The aim was to find the biaxial strain in the (001) plane at which the in-plane stress of MoGe2 (I4/mmm) came to −3.400 GPa, within 0.400 GPa. The runs used PBEsol in GPAW 26.7.0. Only a fixed set of settings was available for the simulations: -1, -0.5, +0.5 and +1 %.

The first run, at −1 %, gave −4.263 GPa. The value so far was too low. Since more stretching needs more tensile stress, the next run used +0.5 %, which gave 1.999 GPa. Since −1 % and +0.5 % bracketed the target, −0.5 % was tried next and gave −2.087 GPa. In the end the target of −3.400 GPa was bracketed but not met. The results for the neighbouring settings −1 % and −0.5 % both fell outside the tolerance, with −1 % nearer at −4.263 GPa. Joining them with a straight line gave an estimate of about −0.80 % for the point where the target would be reached.